The goal is a density of 10.86 g/cm³ for TaNbCo4 (P-6m2), within 0.02 g/cm³. We vary the biaxial strain in the (0001) plane and calculate with PET-OMat-S in UPET. Calculations are available only at -1, 0, +1 and +2 %.

The first run, at 0 %, gives 11.15 g/cm³. The value so far is too high. Since stretching a crystal usually lowers its density, the next run uses +1 %. It gives 11.01 g/cm³.

The last two runs suggest, by a straight line, about +2.1 %. The closest setting we can use is +2 %. It yields 10.87 g/cm³. It matches the target of 10.86 g/cm³ within the tolerance. No further runs are needed.